Can one of 9 films with (001) faces reach an ionisation energy of 4.90 eV? A match within 0.10 eV counts. We test candidates one after another with HSE06@PBE, run in GPAW 26.7.0. These calculations start from structures that were already relaxed with PBE. Earlier calculations give the band gap of each candidate. The table lists them.

```
candidate     crystal structure                     film  band gap (eV)
PbTe(001)             rock salt                   16.4 Å           1.22
PbF2(001)                  Pnma                    3.9 Å           5.68
ZnO(001)              rock salt                   13.0 Å           2.36
Na2SO4(001)                Fddd                    9.4 Å           6.40
SiO2(001)              P4_2/mnm                    6.7 Å           4.25
Ag2CO3(001)              P2_1/m                   15.0 Å           2.13
Al4GeO8(001)               C2/m                   22.8 Å           3.69
CaMgS2(001)                   –  10 Å, Ca at the surface           3.90
KSeClO3(001)                  –   7 Å, Se at the surface           2.35
```

A rule of thumb guides the next pick. In earlier results for films with (001) faces, those with a larger band gap mostly have a higher ionisation energy.

1. For PbF2(001), the first candidate, the ionisation energy is 7.85 eV.
2. The result is above the target. We turn to a crystal with a smaller band gap: Ag2CO3(001), at 2.13 eV. Its result is 7.28 eV.
3. That is too high. So the next crystal should have a smaller band gap. We pick PbTe(001), with 1.22 eV. It gives 4.85 eV.

That is close enough to 4.90 eV. The search among the crystals ends here.